Determination of the biaxial strain in the (11-20) plane at which Ir3RuO8 (R-3) attains a specified volume per atom

The volume per atom of Ir3RuO8 (R-3) is to be brought to 10.22 Å³, within 0.02 Å³, by adjusting the biaxial strain in the (11-20) plane. Each run is a PBE calculation in CP2K 2026.2. Calculations are available at the following settings only: 0, +1, +2 and +3 %.

At 0 %, the starting point, the result is 9.85 Å³. Given that stretching a crystal usually gives it more volume, a value that is too low points towards +1 %. The run at that setting gives 9.98 Å³. A linear estimate from the last two results places the target near +2.8 %. The closest setting that can be used is +3 %, which yields 10.23 Å³. The result meets the target within the tolerance, and the search stops here, after three runs.